### Screening crystals of space group R-3m that contain tellurium for a target volume per atom

Goal: find which of 11 crystals of space group R-3m that contain tellurium has a volume per atom of 27.610 Å³, within 0.400 Å³. The volume per atom is calculated for one candidate at a time with PBEsol in VASP 6.6.1. The mean atomic mass is already known for every candidate and is listed below.

```
candidate,mean atomic mass (u)
Ga2TeS,74.8
ZnPbTe2,131.9
CuAsTe2,98.4
GeSn4Te5,118.5
Cd5TeSe2S2,91.2
Cd2TeSe,107.8
Pb4TeSe3,149.2
Hg2TeSe,151.9
Ge5Te2S3,71.5
In2TeS,97.3
Al2TeS,53.4
```

For crystals of space group R-3m that contain tellurium, earlier calculations found a larger volume per atom mostly where the mean atomic mass is higher. The next candidate is picked on that basis.

Starting with In2TeS: 25.352 Å³. Since the value is too low, Cd2TeSe is tried next for its higher mean atomic mass of 107.8 u. It gives 24.683 Å³. Against the rule of thumb, Cd2TeSe moved the result away from the target. So the mean atomic mass is not the only factor. Searching on. To raise the result, the next crystal has a higher mean atomic mass: ZnPbTe2, at 131.9 u. Its calculation gives 27.625 Å³. The search ends here, with this crystal as the answer.